# Search over uniaxial strain along z for the pressure of CdTe (zinc blende)

The question is which uniaxial strain along z brings the pressure of CdTe (zinc blende) to −0.96 GPa, within 0.05 GPa. It is answered with r2SCAN in the unnamed plane-wave code. Values are available at +0.5, +1, +1.5, +2, +2.5 and +3 %. Other settings have no entries.

The search begins at +2 %, with a result of −0.77 GPa. The value so far is too high. Since stretching a crystal lowers the pressure in it, the next run uses +3 %. It gives −1.13 GPa. A straight line through the last two runs reaches the target at about +2.53 %. The nearest available setting is +2.5 %. It gives −0.95 GPa. The target is met within the tolerance. The search ends after three runs.

The runs are listed here in the order they were made.

```
strain (%)  pressure (GPa)
2                    −0.77
3                    −1.13
2.5                  −0.95
```